# Screening crystals of space group I-42m that contain tellurium for a target formation energy

The question is which of 9 crystals of space group I-42m that contain tellurium has a formation energy of −0.713 eV/atom, within 0.010 eV/atom. The formation energy is calculated with HSE06 in the unnamed code, one candidate at a time.

The mean atomic mass is already known for every candidate, as listed below.

```json
[
  {"candidate": "CdAu2SnTe4", "mean atomic mass (u)": 141.93},
  {"candidate": "Zn2AlAuTe4", "mean atomic mass (u)": 108.14},
  {"candidate": "CdAg2GeTe4", "mean atomic mass (u)": 113.90},
  {"candidate": "CdAu2GeTe4", "mean atomic mass (u)": 136.17},
  {"candidate": "Li2HgPbTe4", "mean atomic mass (u)": 116.51},
  {"candidate": "Mg2GaAgTe4", "mean atomic mass (u)": 92.08},
  {"candidate": "CdAu2SiTe4", "mean atomic mass (u)": 130.60},
  {"candidate": "Ag2HgSiTe4", "mean atomic mass (u)": 119.35},
  {"candidate": "GaAgHg2Te4", "mean atomic mass (u)": 136.15}
]
```

A rule of thumb from earlier work on crystals of space group I-42m that contain tellurium: where the mean atomic mass is higher, the formation energy is mostly higher. This guides the choice here.

For Li2HgPbTe4, the first one tried, the formation energy is −0.521 eV/atom. That is too high, so the next candidate should have a lower mean atomic mass: Mg2GaAgTe4, with 92.08 u. It gives −0.713 eV/atom. So this crystal is the one, found after two runs.